## Tuning the mean nearest-neighbour distance of GaIn3Se2S2 (P3m1) by biaxial strain in the (0001) plane

Sought: the biaxial strain in the (0001) plane that gives GaIn3Se2S2 (P3m1) a mean nearest-neighbour distance of 2.5781 Å ± 0.0020 Å. Method: PBE+D3(BJ). Program: GPAW. Calculations are available only at -1.5, 0, +1.5 and +3 %.

The first run, at 0 %, gives 2.5535 Å.
It is known that stretching a crystal usually moves its atoms apart. As the value so far is too low, the search continued with +3 %. The result was 2.5791 Å.
This is within the tolerance of the target, and the search ends.